# Strain along [111] under uniaxial stress and the mean nearest-neighbour distance of BeSe (zinc blende)

This search looked for the strain along [111] under uniaxial stress that brought the mean nearest-neighbour distance of BeSe (zinc blende) to 2.1995 Å, within 0.0006 Å, using PET-OMAD-S+D3(BJ) calculations in UPET 0.3.1. Runs were possible only at -1.5, -0.75, 0, +0.75 and +1.5 %.

At 0 %, the first result was 2.1979 Å.

The value so far was too low. Since stretching a crystal usually moves its atoms apart, the next run used +1.5 %, which gave 2.2010 Å.

A linear estimate from the last two runs put the target at about +0.77 %, so the next run was at +0.75 %, the closest setting available. It gave 2.1993 Å.

The target of 2.1995 Å was reached at +0.75 %, with 2.1993 Å, after three runs.